## Tuning the mean nearest-neighbour distance of YbNiSb (half-Heusler) by biaxial strain in the (001) plane

At which biaxial strain in the (001) plane does the mean nearest-neighbour distance of YbNiSb (half-Heusler) reach 2.763 Å, within 0.002 Å? We answer this with SevenNet-l3i5 calculations in SevenNet 0.13.0. Only the settings -1.2, 0, +1.2 and +2.4 % are available, so the search is limited to these values.

At -1.2 %, the first result is 2.748 Å. The current value is too low. From physics, stretching a crystal usually moves its atoms apart. That points us to +1.2 %, and the run gives 2.776 Å. Following a straight line through the two latest results, the target should lie near +0.1 %. The run at 0 %, the nearest setting, gives 2.762 Å. That is within the tolerance, and the search ends after three runs.